Our task is to find, among 8 crystals of space group P4_2/mnm, a crystal whose Grüneisen parameter is 0.85, within 0.02. Each candidate is calculated in turn with PET-OMAD-S, using UPET. Earlier calculations give the following values of shear modulus for the candidates.

| candidate | shear modulus (GPa) |
|---|---|
| CdO | 15 |
| GaN | 83 |
| GaP | 35 |
| AlAs | 17 |
| InP | 21 |
| MgO | 34 |
| AlN | 92 |
| BeO | 115 |

Among crystals of space group P4_2/mnm, a higher shear modulus has mostly gone together with a larger Grüneisen parameter in earlier results, and this guides our choice. The search opens with AlN. Its Grüneisen parameter is 0.73. This is too low, so we turn to a crystal with a higher shear modulus: BeO, whose shear modulus is 115 GPa. It gives 0.86. That is close enough to the target of 0.85, so this crystal is our answer.